Goal: find the biaxial strain in the (110) plane at which the density of ScAl8Co4 (I4/mmm) is 4.515 g/cm³, give or take 0.010 g/cm³. The calculations are done with PET-OMat-S in UPET. The available settings are -1.6, -0.8, 0, +0.8 and +1.6 %, and no others can be run.

We start at 0 % and get 4.562 g/cm³.
The value so far is too high. Since stretching a crystal usually lowers its density, the next setting to try is +1.6 %, and it gives 4.464 g/cm³.
A linear estimate based on the last two runs lands at about +0.77 %. The run at the nearest setting, +0.8 %, gives 4.513 g/cm³.
This falls inside the tolerance, so the search is finished.

Every run from the steps above, in order:

```
strain (%)  density (g/cm³)
0                     4.562
1.6                   4.464
0.8                   4.513
```